## Which of the crystals that contain sulfur has the wanted band gap

Sought is a crystal among 15 crystals that contain sulfur whose band gap lies within 0.10 eV of 6.34 eV. Calculations use SCAN in VASP, one candidate after another. All structures come from an earlier relaxation with PBEsol, a different method.

The table gives the known mean atomic mass of the candidates:

| candidate | structure | mean atomic mass (u) |
|---|---|---|
| SrFe2S2O | Pmmn | 46.57 |
| MgSO4 | Cmcm | 20.06 |
| ScTlSeS | P2/m | 90.09 |
| ScSbTe2S | Cm | 90.80 |
| ZrHf3S8 | Amm2 | 73.60 |
| MnIrS4 | P2_1/c | 62.57 |
| MnRhS4 | P2_1/c | 47.68 |
| Hg2TeS | P-4m2 | 140.21 |
| CrS2 | Pnnm | 38.71 |
| Ag3AsS3 | R3c | 70.67 |
| In2TeS | Fmmm | 97.32 |
| MgCdS2 | P3m1 | 50.21 |
| ScAlGaInS6 | R3 | 44.88 |
| Ca5S4O | I4/mmm | 34.46 |
| ZrS2 | P4_2/nmc | 51.78 |

Among crystals that contain sulfur, a higher mean atomic mass has mostly gone with a smaller band gap in earlier results, so the search uses this as a guide.

The first candidate is In2TeS, with a band gap of 0.00 eV. That is too low, so a crystal with a lower mean atomic mass comes next: MgSO4, with a mean atomic mass of 20.06 u. It gives 6.39 eV. The search therefore ends here, after two runs, with the crystal that reaches 6.34 eV.